## Setting the electronic permittivity of AlN (rock salt) through the biaxial strain in the (001) plane

Which biaxial strain in the (001) plane brings the electronic permittivity of AlN (rock salt) to 4.660? We accept anything within 0.005. To find out, we run r2SCAN+D3(BJ)-ATM in the unnamed code. There are runs at -3.6, -2.4, -1.2 and 0 %. Those are the only settings we can use.

At 0 %, the first run gives 4.730. With the extreme setting yielding an excessive value in the first run, the remaining candidates all lie on a single side. The subsequent calculation at −1.2 % returns 4.693. Use the last two points for a linear estimate. That gives about −2.3 %. The available setting nearest to it is −2.4 %, with 4.660. This meets the target 4.660 within the tolerance. No more runs are needed.